This section searches for the biaxial strain in the (001) plane that brings the mean nearest-neighbour distance of AlP (zinc blende) to 2.4183 Å, to within 0.0010 Å, using GFN1-xTB calculations in tblite. Calculations can be run only at the settings -1.2, 0, +1.2 and +2.4 %, so the answer has to be taken from among these values.

Starting at 0 %, the calculation gives 2.4082 Å.

Here the value is too low, and stretching a crystal usually moves its atoms apart. This points to +1.2 % as the next setting, which yields 2.4180 Å.

This is within the tolerance of the target, so the search ends after two runs.